**Selection of a crystal with a given band gap from crystals of space group Imm2**

It is to be determined which of 11 crystals of space group Imm2 reaches a band gap of 1.6 eV, with a tolerance of 0.1 eV. The calculations are run one candidate at a time in VASP, with r2SCAN+D3(BJ). Prior to these calculations, the structures were relaxed with PBE+D3(BJ).

Known values of mean atomic mass for all candidates are given in the following table.

```json
[
  {"candidate": "Sb2CO5", "mean atomic mass (u)": 42},
  {"candidate": "AlB3N4", "mean atomic mass (u)": 14},
  {"candidate": "B3SbN4", "mean atomic mass (u)": 26},
  {"candidate": "SiSb2O5", "mean atomic mass (u)": 44},
  {"candidate": "B4AsPN2", "mean atomic mass (u)": 22},
  {"candidate": "In3B5N8", "mean atomic mass (u)": 32},
  {"candidate": "AlB3As4", "mean atomic mass (u)": 45},
  {"candidate": "GaB3P2N2", "mean atomic mass (u)": 24},
  {"candidate": "GeSb2O5", "mean atomic mass (u)": 50},
  {"candidate": "Al3B5N8", "mean atomic mass (u)": 15},
  {"candidate": "Ga4AsPN2", "mean atomic mass (u)": 52}
]
```

Earlier results for crystals of space group Imm2 show that those with a higher mean atomic mass mostly have a smaller band gap. This was used to guide the choice of candidates. First, AlB3As4 is tried, giving 0.0 eV. With the result below the target, GaB3P2N2 is calculated next, as its mean atomic mass of 24 u is lower. This yields 1.6 eV. The search is complete at this point. The crystal sought is this one, found after two runs.